It is to be determined at which biaxial strain in the (0001) plane the mean nearest-neighbour distance of Zn3Cd2S5 (R3m) reaches 2.419 Å, within 0.001 Å. This is answered by calculations with PBE in CP2K. Calculations can be performed only at 0, +1.2, +2.4 and +3.6 %.

The initial setting is 0 %, for which the calculation gives 2.402 Å. The value obtained so far is too low. Since stretching a crystal usually moves its atoms apart, the next run is made with +1.2 %, which gives 2.408 Å. From a linear estimate based on the last two results, the target is expected near +3.4 %. The closest setting that can be used is +3.6 %, where 2.419 Å is obtained. With this result inside the tolerance, the search is complete after three runs.